Progress on adjusting biaxial strain in the (100) plane to bring the band gap of PbS2 (I4/mcm) to a target value

At which biaxial strain in the (100) plane does PbS2 (I4/mcm) reach a band gap of 0.26 eV, within 0.01 eV? We settle this with r2SCAN calculations done in VASP. The available settings are -1, -0.5, 0, +0.5 and +1 %, and any answer must come from this list.

The first run, at 0 %, gives 0.30 eV.

That is too high, and one run does not tell us which way to go, so we made a second run at +0.5 %. It gives 0.35 eV.

A linear estimate from the two most recent runs gives about -0.40 %. The nearest available setting is -0.5 %, which yields 0.25 eV.

That result falls inside the tolerance, and the search ends after three runs.